**Adjustment of the strain along [100] under uniaxial stress for a chosen uniaxial stress of B8PN7 (Cm)**

The question here is at which strain along [100] under uniaxial stress the uniaxial stress of B8PN7 (Cm) reaches 6.43 GPa, within 1.00 GPa. I answered it with PBE calculations in VASP 6.6.1. Only a fixed set of settings could be run, namely -1.6, -0.8, +0.8 and +1.6 %.

I began at −1.6 %, which gave −12.90 GPa.

The last result was too low, and because more stretching needs more tensile stress, the following run used +0.8 %. It returned 5.93 GPa. With this value inside the tolerance, I ended the search, having made two runs.